## The work function of ScCu2IN2 (P-6m2) as a function of thickness of a film with (11-20) faces

Calculations with PBEsol, run in Quantum ESPRESSO, were set up to find the thickness of a film with (11-20) faces at which the work function of ScCu2IN2 (P-6m2) reached 4.38 eV, give or take 0.01 eV. Only a fixed set of settings was available for the simulations: 4.8, 6.5, 8.1 and 9.7 Å.

The initial run was made at 8.1 Å and gave 4.41 eV.

Too high, and with only one point the direction was unknown. A second run at 9.7 Å gave 4.38 eV. This matched 4.38 eV closely enough, and the search was complete.